At which strain along [0001] under uniaxial stress does the density of TiAl2Mo3C2 (P3m1) reach 6.48 g/cm³, within 0.01 g/cm³? I answer this with MACE-MPA-0 calculations in MACE 0.3.16. Runs are possible at -1, 0, +1 and +2 %, and at no settings outside this list.

I start at 0 %, which gives 6.45 g/cm³. So far the result has been too low. Stretching a crystal usually lowers its density, which is why I chose -1 % for the next run. The result was 6.48 g/cm³. That is within the tolerance, so the search stops here.